The lattice parameter a of KF (rock salt) should come to 5.10 Å (tolerance 0.02 Å). The pressure is varied, and each setting is calculated with optB88-vdW in CP2K 2026.2. Runs can be done only at 0, 4, 8 and 12 GPa.

Beginning with 8 GPa, the value comes out at 5.06 Å. So far the value is too low. Known from physics: pressure usually shortens the lattice parameters. Next run uses 4 GPa and gives 5.17 Å. Result: no setting found. The target, 5.10 Å, lies between what 4 GPa and 8 GPa give. These two are neighbours and both fall outside the tolerance. Of the two, 8 GPa is closer, at 5.06 Å. A linear estimate places the target near 6.5 GPa.